Here's the question. At what share of W replaced by Mo does the band gap of WO3 (P6/mmm) reach 0.59 eV, within 0.01 eV? We answer it with PBEsol+U calculations in VASP 6.6.1. The structures weren't relaxed with the same method. That was done beforehand with PBEsol. Runs are possible at 0, 33.3, 66.7 and 100 %. That's the full list.

At 33.3 %, the result is 0.44 eV. That's our starting point. The value is too low. To see which way it moves, we need a second run. At 100 % it's 0.29 eV. Wrong way. Other side, then: 0 %. There we get 0.59 eV. Close enough to 0.59 eV. We can stop.

The table below lists every run so far, in order.

```json
[
  {"share replaced (%)": 33.3, "band gap (eV)": 0.44},
  {"share replaced (%)": 100, "band gap (eV)": 0.29},
  {"share replaced (%)": 0, "band gap (eV)": 0.59}
]
```